Dependence of the volume per atom of HgSe (zinc blende) on biaxial strain in the plane normal to [001]

For HgSe (zinc blende), the biaxial strain in the plane normal to [001] is sought at which the volume per atom equals 29.13 Å³, with a tolerance of 0.03 Å³. The values are obtained from calculations with PBEsol in the unnamed code. Calculations can be performed only at the following settings: -4.62, 0, +1.77, +2.04 and +2.82 %.

At −4.62 %, the first run produces a value of 28.01 Å³. It is known that stretching a crystal usually gives it more volume. As the value at this stage is too low, the search proceeds to 0 %, which gives 28.84 Å³. A straight line fitted to the last two values meets the target at approximately +1.61 %. The run at +1.77 %, the setting closest to this estimate, returns 29.05 Å³. A linear estimate based on the last two results places the target near +2.44 %. The run is therefore made at +2.82 %, the closest available setting, and yields 29.15 Å³. The value falls within the accepted tolerance, which brings the search to an end after four runs.